The search for a specified longitudinal speed of sound among crystals of three elements

Among 9 crystals of three elements, we seek one with a longitudinal speed of sound of 8.189 km/s (within 0.100 km/s). Candidates are calculated singly, with PET-OMat-S in UPET 0.3.1, until one meets this.

Each candidate's volume per atom, known from earlier work of this kind, is given in the table that follows.

| candidate | volume per atom (Å³) |
|---|---|
| CoWSi2 (P4/mmm) | 12.751 |
| Sc2GaN3 (Immm) | 11.032 |
| Fe3Co3Ni2 (Pmmm) | 11.175 |
| ScHfCo2 (P4/mmm) | 15.534 |
| ZrTiSi2 (Pmn2_1) | 16.376 |
| Ti3NbSi4 (Pmm2) | 15.292 |
| Li5BrCl4 (R-3m) | 17.787 |
| MnCoPt6 (P4/mmm) | 14.897 |
| Cd5TeSe4 (I-4m2) | 31.129 |

For crystals of three elements, previous results indicate that the longitudinal speed of sound is mostly lower where the volume per atom is larger. The search makes use of this when choosing the next crystal. The first candidate is Fe3Co3Ni2, whose longitudinal speed of sound comes out as 5.408 km/s. That is too low, so the next candidate is a crystal with a smaller volume per atom: Sc2GaN3, whose volume per atom is 11.032 Å³. It gives 8.254 km/s. The result fits the target, so this is the crystal in question. In all, two runs were made.